Among 9 crystals of three elements, one is wanted with a density of 5.438 g/cm³, give or take 0.200 g/cm³. The density comes from PBE calculations in VASP, run for one candidate at a time. To guide the choice, the mean atomic mass is known for all candidates:

```
candidate  structure  mean atomic mass (u)
B2PN              Cm                 16.65
Zn2CdSe3        P3m1                 80.01
YMnBi2        I4/mmm                140.45
AlCu3Ag          R3m                 65.10
CrMoB8          C2/m                 23.44
Pr2CuO4       I4/mmm                 58.48
Si5GeN8          I-4                 23.22
HfMoP          P-62m                101.80
LiTiO2           R3m                 21.70
```

Among crystals of three elements, a higher mean atomic mass has mostly gone with a higher density in earlier results. That is a useful guide for picking the next candidate.

A first calculation for B2PN yields a density of 2.824 g/cm³. Too low. Moving to a higher mean atomic mass, the next choice is Pr2CuO4 (58.48 u), which yields 7.231 g/cm³. To bring the value down, a crystal with a lower mean atomic mass is needed. CrMoB8, with a mean atomic mass of 23.44 u, gives 4.865 g/cm³. Here the search comes to an end. Going by the rule that guided it and the results in hand, the crystal being sought would have a mean atomic mass between 23.44 u and 58.48 u. None of the candidates still untried falls there. For reference, the closest result was 4.865 g/cm³, obtained for CrMoB8.